Calculations with r2SCAN in VASP were used to find the share of Ga replaced by Cd at which Ga2SbP (R3m) attains a density of states near the Fermi level of 0.04 states/eV per atom, within 0.01 states/eV per atom. Results can be obtained at 0, 7.14, 12.5 and 25 %, and at no other settings.

The first run, at 12.5 %, gave 0.14 states/eV per atom. As the value was too high and the direction of change was not yet known, a second run was made at 25 %. It gave 0.17 states/eV per atom.

The last step went in the wrong direction, so the next run was made on the other side, at 7.14 %. It gave 0.13 states/eV per atom. The direction proved correct but the step too small, and a further run at 0 % gave 0.04 states/eV per atom. The value agrees with the target of 0.04 states/eV per atom within the tolerance, and the search was therefore stopped after four runs.